# Determination of the biaxial strain in the (0001) plane at which Zr3SeS5 (R3) attains a target strain normal to the plane

To locate the biaxial strain in the (0001) plane giving a strain normal to the plane of 0.201 % (within 0.040 %) for Zr3SeS5 (R3), a series of HSE06+D3 calculations was run in VASP. The grid of settings comprised -1, -0.5, +0.5 and +1 % only.

Starting at -1 %, we obtained 0.367 %. The run so far had given a value that was too high. The next setting, +0.5 %, was taken on the side indicated because a crystal that is stretched in a plane usually gets thinner across it. It yielded -0.196 %. A straight line through the last two runs reached the target at about -0.56 %. The nearest available setting was -0.5 %, which gave 0.187 %. The value was within the tolerance, and the search was complete after three runs.